**Search among crystals of space group Pm that contain nitrogen for a target minimum direct gap**

Which of 9 crystals of space group Pm that contain nitrogen has a minimum direct gap of 2.035 eV, within 0.040 eV? The minimum direct gap is calculated with PBE in SIESTA, one candidate at a time.

The candidates and their volumes per atom, known from earlier runs:

<table>
<tr><th>candidate</th><th>volume per atom (Å³)</th></tr>
<tr><td>HfGe5N8</td><td>13.68</td></tr>
<tr><td>HfGe2N4</td><td>14.38</td></tr>
<tr><td>Ga3InN4</td><td>12.92</td></tr>
<tr><td>Ge2SiN4</td><td>12.20</td></tr>
<tr><td>ScAl2InN4</td><td>12.85</td></tr>
<tr><td>Al2BAsN4</td><td>9.87</td></tr>
<tr><td>Al2GaBN4</td><td>9.78</td></tr>
<tr><td>Zr3Si3N8</td><td>13.63</td></tr>
<tr><td>SiGe5N8</td><td>12.58</td></tr>
</table>

Within crystals of space group Pm that contain nitrogen, earlier results suggest that a larger volume per atom mostly means a smaller minimum direct gap. Candidates picked with that in mind.

Began with HfGe5N8 and got 1.283 eV. That is below the target. Moved to a smaller volume per atom with Ge2SiN4, at 12.20 Å³. Result: 2.352 eV. A straight line through the last two results puts the target at a volume per atom of about 12.64 Å³. Nearest of those left is SiGe5N8, at 12.58 Å³, and it gives 2.026 eV. This is the crystal sought (target 2.035 eV). Search stopped after three runs.